Finding a crystal with a given net spin moment per atom among films that contain iron

Here the question is which of 11 films that contain iron reaches a net spin moment per atom of 2.054 μB within 0.070 μB, answered by calculating one candidate at a time with PBEsol in VASP. Listed below is the density of states near the Fermi level for each candidate, as known from earlier calculations.

```
candidate,crystal structure,film,DOS within 0.2 eV of the Fermi level (states/eV per atom)
AlFeCo2(110),Heusler,6.0 Å,0.822
FeCo3(111),Cu3Au type,6.0 Å,0.939
MnFe2Co2(001),C2/m,4.4 Å,1.252
Fe2Si(001),I4/mmm,4.4 Å,1.100
Fe2Co(100),Fmmm,4.2 Å,1.431
Fe2Pd3Te5(11-20),–,"10 Å, Fe at the surface",0.780
FeB(001),Pnma,9.9 Å,0.690
CrFeAs(100),P4/nmm,3.6 Å,0.727
FeCoTe2(100),Imm2,7.9 Å,0.820
MnAl2FeSn2(001),P-4m2,6.0 Å,0.833
TiAlFe2(110),–,"8 Å, Ti at the surface",1.041
```

Since, for films that contain iron, a higher density of states near the Fermi level has mostly been found together with a larger net spin moment per atom, this trend served as a guide for the choice.

First in line is TiAlFe2(110), yielding 0.254 μB.

Since the value falls short, a candidate with a higher density of states near the Fermi level comes next. That is Fe2Co(100) (1.431 states/eV per atom), which gives 2.454 μB.

The value lies above the target. The search therefore moves to MnFe2Co2(001), whose density of states near the Fermi level of 1.252 states/eV per atom is lower, and obtains 2.098 μB.

The search thus ends with this crystal, which meets the target within the tolerance.